Searching crystals of space group Cm for a given minimum direct gap

This section searches 13 crystals of space group Cm for a minimum direct gap of 5.63 eV, with a tolerance of 0.20 eV. We compute the minimum direct gap of one candidate after another with PBE in CP2K 2026.2. A relaxation with LDA precedes these calculations and fixes the crystal structures.

The table below gives the known mean atomic mass of each candidate.

```
candidate   mean atomic mass (u)
Al2Ga3InN6                 38.50
AlIn2As2P                  72.91
SiGeN2O                    28.95
In2Cd3GeO8                 54.82
GaAlSb2                    85.06
LiAsSe2                    59.95
La3LuO6                    68.77
Y2HfSiO7                   45.13
GaInS3                     56.14
AlB5N6                     13.76
La3YO6                     60.16
GaInTe3                   113.47
MgZnO2                     30.42
```

The choice of the next candidate follows a trend seen in earlier results for crystals of space group Cm: a higher mean atomic mass mostly comes with a smaller minimum direct gap.

For La3LuO6, our first candidate, the calculation yields 4.01 eV. This result is too low, so we turn to a crystal with a lower mean atomic mass: Y2HfSiO7, whose mean atomic mass is 45.13 u. It gives 5.05 eV. Drawing a straight line through the two latest results, we expect the target at a mean atomic mass of roughly 31.95 u. MgZnO2, with 30.42 u, lies nearest among the rest. It yields 2.02 eV. Contrary to the rule of thumb, MgZnO2 takes us further from the target. The mean atomic mass alone does not decide the outcome, and the search goes on. We are below the target and move to AlB5N6, whose mean atomic mass of 13.76 u is lower. This gives 5.56 eV. This is the crystal the search looks for, and the search ends after four runs.